**Finding the shear strain between [1-100] and [0001] that gives Rb2Sn2O3 (R-3m) a chosen mean nearest-neighbour distance**

Calculations with PBEsol in VASP 6.6.1 determine the shear strain between [1-100] and [0001] that brings the mean nearest-neighbour distance of Rb2Sn2O3 (R-3m) to 2.3317 Å within 0.0004 Å. Runs are possible only at 0, +1.2, +2.4 and +3.6 %.

Starting at 0 %, the result is 2.3399 Å. +2.4 % is tried next, as the first run, made at the outermost setting, came out too high and left settings on one side only. Result: 2.3346 Å.

A straight line through the last two runs reaches the target at about +3.7 %. The nearest available setting, +3.6 %, gives 2.3319 Å. That matches 2.3317 Å within tolerance, and the search stops here, after three runs.

Runs in chronological order:

| strain (%) | mean nearest-neighbour distance (Å) |
|---|---|
| 0 | 2.3399 |
| 2.4 | 2.3346 |
| 3.6 | 2.3319 |